Which biaxial strain in the (001) plane gives Na3ClO (Pm-3m) the minimum direct gap we want?

Calculations with r2SCAN, run in GPAW 26.7.0, are used here to find the biaxial strain in the (001) plane that brings the minimum direct gap of Na3ClO (Pm-3m) to 2.70 eV within 0.01 eV. Here the choice is restricted: a run can be set up at 0, +0.5, +1 and +1.5 %, but nowhere else.

To begin with, a calculation at +1.5 % yields 2.60 eV. A shortfall at the very edge of the range tells us where not to look. The search therefore continues on the one remaining side with +0.5 %, which returns 2.67 eV.

By a linear estimate from the last two runs, the target lies near +0.07 %. The run at 0 %, the nearest setting available, gives 2.70 eV. That meets the target within the tolerance, so no further runs are needed.